**Determination of the pressure at which ZrO2 (P4_2/nmc) attains a specified volume per atom**

The aim is to find the pressure at which ZrO2 (P4_2/nmc) has a volume per atom of 10.954 Å³, to within 0.020 Å³. Calculations were performed with PET-OMAD-S using UPET 0.3.1. The search is restricted to the computed settings, namely 0, 2, 4 and 6 GPa.

The first run, at 0 GPa, gives 11.083 Å³. As pressure lowers the volume per atom, and the value obtained so far was too high, the search continued with 2 GPa. The result was 10.962 Å³. The search therefore ends, having required two runs in total.